My goal was to find, among 11 crystals that contain scandium, one whose maximum zone-centre phonon frequency without LO shift comes to 605.9 cm⁻¹ within 20.0 cm⁻¹. I ran PET-MAD-S 1.6+D3(BJ) calculations in UPET for one candidate at a time.

From earlier calculations, the bulk modulus of each candidate is already known:

```
candidate    structure  bulk modulus (GPa)
Y2Sc2InN5         C2/m               167.3
YSc2InN4          C2/m               178.9
ScSbI6              R3                11.8
Y3Sc2InN6           Pm               168.0
Sc2In2As3F3         C2                46.6
Y2Sc3Al2N7         R3m               195.0
ScAl3B2N6           P1               237.5
ScAg2SbS4         P2/m                72.3
MgScS2I          I-4m2                53.6
ScGaInN3          P3m1               224.0
YScAlN3           P3m1               192.8
```

I chose with one rule in mind: for crystals that contain scandium, earlier results show the bulk modulus and the maximum zone-centre phonon frequency without LO shift mostly rise together, so a higher bulk modulus points to a higher maximum zone-centre phonon frequency without LO shift.

I started with Sc2In2As3F3, whose maximum zone-centre phonon frequency without LO shift came out at 415.1 cm⁻¹. That was too low. I tried ScAg2SbS4 next, with a bulk modulus of 72.3 GPa, which is higher, and found 283.2 cm⁻¹. This didn't follow the rule: ScAg2SbS4 took me further from the target. Evidently bulk modulus doesn't decide everything, so I continued. As the last result was too low, the search moved to a higher bulk modulus and took YScAlN3 (192.8 GPa), giving 714.4 cm⁻¹. Joining the last two results with a straight line, I expected the target at a bulk modulus of roughly 162.5 GPa. So I took Y2Sc2InN5 (167.3 GPa) and got 601.5 cm⁻¹. So this is the crystal I was looking for, and I stopped after four runs.